### Searching crystals of four elements for a given density

I look among 13 crystals of four elements for one with a density of 5.915 g/cm³, within 0.200 g/cm³. Each candidate is calculated separately with PBEsol in VASP.

For each candidate I already have the mean atomic mass, shown in the table below.

\begin{tabular}{lr}
\hline
candidate & mean atomic mass (u) \\
\hline
TaNb2VN4 (R-3m) & 59 \\
K2CrAgBr6 (Fm-3m) & 72 \\
Au3Pd2Si3Sb2 (P2/m) & 113 \\
Sc2MnFeO6 (R-3) & 30 \\
Zr3Ta3Mo2Si4 (Amm2) & 93 \\
TiTa2VO8 (P2/m) & 49 \\
Nb4Zn3In6Si3 (Pmm2) & 84 \\
GaIn4Sb3As2 (Cm) & 104 \\
Sc4In2SbAs (P4/mmm) & 76 \\
CaMn4ZnSe8 (F-43m) & 68 \\
ZrHf2Pb3O9 (Cm) & 81 \\
ZrCo3Ni3Si6 (Cmm2) & 47 \\
Li2NbVS6 (R-3) & 35 \\
\hline
\end{tabular}

Among crystals of four elements, earlier results show that a higher mean atomic mass mostly comes with a higher density. So I use the mean atomic mass to decide which candidate to try. My first calculation is for Au3Pd2Si3Sb2, which gives 10.332 g/cm³. The result is above the target. I therefore choose CaMn4ZnSe8, with a lower mean atomic mass of 68 u, and get 5.060 g/cm³. From a linear estimate through the last two results, I expect the target near a mean atomic mass of 75 u. The closest remaining candidate is Sc4In2SbAs, at 76 u. It yields 5.930 g/cm³. It matches the target of 5.915 g/cm³ within the tolerance, so this is the crystal I was looking for.